### Matching a wanted band gap within crystals of three elements

Using VASP 6.6.1 with B3LYP, we calculate the band gap of 12 crystals of three elements one by one until one comes to 2.70 eV, within 0.20 eV. The crystal structures had been relaxed with PBEsol before these calculations. The table below lists the mean atomic mass of each candidate, which is already known:

| candidate | structure | mean atomic mass (u) |
|---|---|---|
| ZrSiO4 | Cmmm | 30.55 |
| Au4NF | P-43m | 136.81 |
| Al2AsP | Pmc2_1 | 39.96 |
| CaTiO3 | R3m | 27.19 |
| TiGeO4 | Cmmm | 30.75 |
| YH3O3 | P6_3 | 19.99 |
| LaH3O3 | P6_3 | 27.13 |
| Mg2GeO4 | I-42d | 26.46 |
| Si2CO6 | C222 | 18.24 |
| HfTiO4 | Pmmn | 48.39 |
| PbTiO3 | R3m | 60.61 |
| GaIn3As4 | P-43m | 89.23 |

The choice is guided by earlier results for crystals of three elements: where the mean atomic mass is higher, the band gap is mostly smaller. The calculation for Mg2GeO4, the first candidate, yields a band gap of 5.47 eV. The result exceeds the target. We move to a higher mean atomic mass and take PbTiO3 (60.61 u), which yields 3.66 eV. A straight line through the last two results puts the target at a mean atomic mass of about 78.72 u. Of the remaining candidates, GaIn3As4 comes nearest (89.23 u), and it gives 0.91 eV. Status: no match found. The rule guiding the search, together with the results so far, puts the required mean atomic mass between 60.61 u and 89.23 u. None of the candidates not yet computed lies there. Closest result: PbTiO3, with 3.66 eV.